Out of 13 crystals that contain silicon, I wanted one whose volume per atom came to 9.73 Å³ within 0.60 Å³. I ran PBEsol calculations in the unnamed plane-wave code, one candidate after another. Each candidate's mean atomic mass was known in advance and is given here.

| candidate | mean atomic mass (u) |
|---|---|
| Si3Sn4C9 (P3m1) | 42 |
| V3MoSi2 (Fmm2) | 51 |
| Hf2Si3Ge5 (I-4m2) | 80 |
| ZrSiO4 (P4/mmm) | 31 |
| Si2GeN4 (Imma) | 26 |
| CdAg2SiSe4 (I-42m) | 84 |
| Si4GeC5 (R3m) | 25 |
| Ti2SiGe (P2/m) | 49 |
| Si3Ge2C7 (Cm) | 26 |
| Zr2SiGe (Pmn2_1) | 71 |
| Si9GeSn2 (Cm) | 47 |
| ZrTiSi2 (Pmc2_1) | 49 |
| Zr2SiGeO8 (I-4) | 34 |

For crystals that contain silicon, a higher mean atomic mass had mostly gone with a larger volume per atom in earlier results. I chose candidates with that in mind.

My first pick was V3MoSi2, with a result of 13.28 Å³.

The result was above the target, so the next candidate needed a lower mean atomic mass. I chose Zr2SiGeO8 (34 u), which gave 10.09 Å³.

With this crystal inside the tolerance, the search was complete after two runs.